**Locating a wanted minimum direct gap among crystals of two elements**

The search covers 10 crystals of two elements and seeks a minimum direct gap of 5.04 eV, within 0.20 eV, using PBEsol+D3 in PySCF 2.15.1 for one candidate after another. The geometries rest on a prior relaxation with PBE, a different method from the one used for the values. The table below gives the known mean atomic mass for all candidates.

```
candidate             mean atomic mass (u)
Li2Se (antifluorite)                  31.0
Li2Te (antifluorite)                  47.2
ZnTe (zinc blende)                    96.5
SiO2 (P4_12_12)                       20.0
KI (CsCl type)                        83.0
InS (Pnnm)                            73.4
CdS (wurtzite)                        72.2
CdS (zinc blende)                     72.2
Li2O (antifluorite)                   10.0
Li2S (antifluorite)                   15.3
```

In earlier results for crystals of two elements, the minimum direct gap is mostly smaller when the mean atomic mass is higher. The candidates are chosen with this in mind.

The first candidate is InS. Its minimum direct gap is 1.62 eV. The result falls short of the target. The search moves to a lower mean atomic mass and takes Li2S (15.3 u), which gives 4.06 eV. Too low. A candidate with a lower mean atomic mass follows, namely Li2O at 10.0 u, and yields 5.06 eV. This matches the target of 5.04 eV, and the search ends after three runs.